## The transverse speed of sound of crystals that contain chromium and the selection of a candidate

This section seeks, among 13 crystals that contain chromium, one whose transverse speed of sound is 3.43 km/s within 0.10 km/s. Each candidate is calculated in turn with PBEsol in VASP. The table below lists the mean nearest-neighbour distance of each candidate, taken from earlier calculations.

```
candidate                  mean nearest-neighbour distance (Å)
CrW (CsCl type)                                           2.59
Cr6InSi (Pm-3)                                            2.20
BaCrO3 (cubic perovskite)                                 2.10
Cr4CN3 (Pm-3m)                                            2.02
Cr3GaN (Pm-3m)                                            2.05
CrSi2 (I4/mmm)                                            2.45
CrIr (P4/mmm)                                             2.61
CrMo3 (Fm-3m)                                             2.65
CrAlFe2 (Heusler)                                         2.42
CrN (I4/mmm)                                              2.03
CrB3 (R-3m)                                               1.83
Cr3W (Fm-3m)                                              2.52
TiCrN (P3m1)                                              1.97
```

As earlier results for crystals that contain chromium show, those with a larger mean nearest-neighbour distance tend to have a lower transverse speed of sound, which serves as a guide in choosing candidates.

The first candidate is CrW, with a transverse speed of sound of 3.07 km/s. With the value too low, CrSi2 follows, having a smaller mean nearest-neighbour distance of 2.45 Å. It gives 5.93 km/s. Next comes Cr3W, chosen for its larger mean nearest-neighbour distance of 2.52 Å because the last result was too high, and it yields 3.37 km/s. Here the tolerance is met, and this crystal is the one that was looked for.